**A search of crystals of three elements by Debye temperature**

Among 9 crystals of three elements, I searched for one with a Debye temperature of 174.43 K, within 10.00 K. The calculations used LDA in GPAW 26.7.0, one candidate per run. For all candidates, the mean atomic mass is known beforehand:

\begin{tabular}{lr}
\hline
candidate & mean atomic mass (u) \\
\hline
ScInCu2 (Heusler) & 71.72 \\
YZnPb (half-Heusler) & 120.50 \\
TiTaGe2 (Amm2) & 93.52 \\
NaYF4 (R-3m) & 31.31 \\
Ca3ZnO4 (Pm-3m) & 31.20 \\
Mg2PI (R-3m) & 51.62 \\
GaInP2 (P-4m2) & 61.62 \\
CsPbI3 (cubic perovskite) & 144.16 \\
SiGeSn2 (Pmm2) & 84.53 \\
\hline
\end{tabular}

I went by a trend seen in earlier results for crystals of three elements. Those with a higher mean atomic mass mostly have a lower Debye temperature.

1. The search began with Mg2PI. That gives 321.77 K.
2. The value is too high. Next came TiTaGe2, with a higher mean atomic mass of 93.52 u. That gives 295.65 K.
3. Too high, so I picked YZnPb, whose mean atomic mass is higher at 120.50 u. Its result is 176.98 K.

That matches the target of 174.43 K. The search ends with this crystal, after three runs.